Target: a lattice parameter c of 9.93 Å for Si2GeC (P-4m2), within 0.03 Å. Variable: share of Si replaced by Al. Method: PBEsol in VASP 6.6.1. The settings at which a run can be performed are 0, 6.25, 12.5 and 25 %, and no intermediate values are available.

Starting point: 25 %, with a result of 10.52 Å. Because the starting setting lies at the edge of the range and its result is too high, the remaining settings all lie on one side. Of these, 12.5 % is run next and yields 10.17 Å.

The last two runs define a straight line that meets the target at about 3.9 %. At 6.25 %, the nearest setting available, the result is 10.04 Å. By a linear estimate through the last two points, the target lies at about 1.0 %. The next run uses 0 % and yields 9.92 Å. With this result inside the tolerance of the target, the search is complete.